The question addressed here is the share of Ta replaced by W needed for the density of Ta3NbC3 (R3m) to reach 13.884 g/cm³ within 0.060 g/cm³. It is answered by PBEsol calculations run in VASP. Calculations are available only at 0, 16.7, 66.7, 83.3 and 100 %.

At 0 %, the starting point, the value is 13.116 g/cm³. A value that is too low at the extreme setting of the range leaves only one direction open. The search continued with 16.7 % and obtained 13.292 g/cm³. A straight line through the last two runs reaches the target at about 73 %. The nearest available setting is 66.7 %, which gives 13.869 g/cm³. The result is close enough to 13.884 g/cm³ to lie within the tolerance, so the search stops here.